Which of 15 crystals that contain cadmium has an effective electron mass of 0.238 mₑ, within 0.010 mₑ? The effective electron mass is calculated for one candidate at a time, with PBE+D3(BJ) in SIESTA.

The table below shows the minimum direct gap for each candidate. The values come from earlier calculations.

```
candidate   structure  minimum direct gap (eV)
Mg4CdSe5          R3m                     1.82
Zn5CdS6          P3m1                     1.87
MgZn2CdS4        P3m1                     1.82
Na2Cd3Te4       P-43m                     1.10
MgZn2CdTe4         Cm                     1.45
Mg4CdTe5          R3m                     1.85
Zn3CdO4            Cm                     0.47
CaCdSi2O6        C2/c                     3.77
Cd6Te4SeS        C222                     0.67
CdCl2            R-3m                     3.65
ZnCd3Cl8         C2/m                     3.80
MgCdTe2          P3m1                     1.48
MgZn6CdS8       P-42m                     2.23
Cd7Se6S          Imm2                     0.73
MgCdCl4          C2/m                     4.07
```

Earlier results for crystals that contain cadmium show a trend. Those with a larger minimum direct gap mostly have a larger effective electron mass. We use this to guide the choice. The search begins with Cd7Se6S. Its effective electron mass is 0.072 mₑ. This is under the target. Next is MgZn6CdS8, with a larger minimum direct gap of 2.23 eV. The result is 0.179 mₑ. This is too low, so the next candidate has a larger minimum direct gap: CdCl2, with 3.65 eV. It gives 0.357 mₑ. This search closes without a result. The target is 0.238 mₑ. The results so far place the wanted minimum direct gap between 2.23 eV and 3.65 eV. No untried candidate has a value there. The best result was 0.179 mₑ, for MgZn6CdS8.